Search among 10 crystals of space group Imm2 that contain phosphorus for a minimum optical phonon frequency of 60.69 cm⁻¹, within 3.00 cm⁻¹. Method: LDA in CP2K 2026.2, one candidate per run.

Mean nearest-neighbour distance from earlier calculations, by candidate:

\begin{tabular}{lr}
\hline
candidate & mean nearest-neighbour distance (Å) \\
\hline
GaB2P3 & 2.013 \\
Al3As2P & 2.382 \\
Ga3BiAsP & 2.458 \\
In3AsP2 & 2.542 \\
In3As2P & 2.561 \\
In3Sb2P & 2.624 \\
In3BiAsP & 2.637 \\
Al3AsP2 & 2.363 \\
AlIn4AsP4 & 2.491 \\
AlGa2SbP2 & 2.408 \\
\hline
\end{tabular}

The choice relies on earlier results for crystals of space group Imm2 that contain phosphorus: where the mean nearest-neighbour distance is larger, the minimum optical phonon frequency is mostly lower.

In3BiAsP is calculated first: 31.40 cm⁻¹.

The value is too low. AlIn4AsP4, with a smaller mean nearest-neighbour distance of 2.491 Å, comes next and gives 47.99 cm⁻¹.

The last two results, joined by a straight line, place the target near a mean nearest-neighbour distance of 2.379 Å. Al3As2P, with 2.382 Å, is closest of those left. Result: 96.25 cm⁻¹.

A straight line through the last two results puts the target at a mean nearest-neighbour distance of about 2.462 Å. Nearest among those left: Ga3BiAsP (2.458 Å), giving 48.31 cm⁻¹.

Linear estimate: target at mean nearest-neighbour distance ≈ 2.438 Å. The closest remaining candidate, AlGa2SbP2 at 2.408 Å, gives 68.56 cm⁻¹.

In total, five runs were made. The wanted mean nearest-neighbour distance was expected between 2.408 Å and 2.458 Å, judging by the results and the rule that directed the search. The untried candidates all lie outside this range. The closest result belongs to AlGa2SbP2: 68.56 cm⁻¹.